## Screening of crystals that contain aluminium for a target shear modulus

A shear modulus of 33 GPa, to within 4 GPa, is sought among 8 crystals that contain aluminium. One candidate at a time is calculated with r2SCAN+rVV10 in VASP 6.6.1.

In the following table, the volume per atom known from earlier calculations is shown for each candidate.

| candidate | structure | volume per atom (Å³) |
|---|---|---|
| Sc2AlInN4 | Cmmm | 10.938 |
| Al5BN6 | P-62m | 11.742 |
| AlNi | CsCl type | 11.661 |
| AlRu2W | Heusler | 14.079 |
| Al2Ru | I4/mmm | 13.662 |
| AlCo | CsCl type | 11.163 |
| Al2In2AsP3 | Pm | 23.409 |
| AlSb | zinc blende | 29.322 |

In earlier results for crystals that contain aluminium, the volume per atom and the shear modulus mostly change in opposite directions: a larger volume per atom is accompanied by a lower shear modulus. The choice of candidates follows this trend.

1. The search is begun with AlNi, for which 86 GPa is obtained.
2. The value exceeds the target. Next, Al2In2AsP3 is chosen for its larger volume per atom (23.409 Å³), and 40 GPa is obtained.
3. As the value lies above the target, AlSb is selected, having a larger volume per atom of 29.322 Å³. It gives 32 GPa.

The search is ended here, since this crystal is the one sought. It was found after three runs.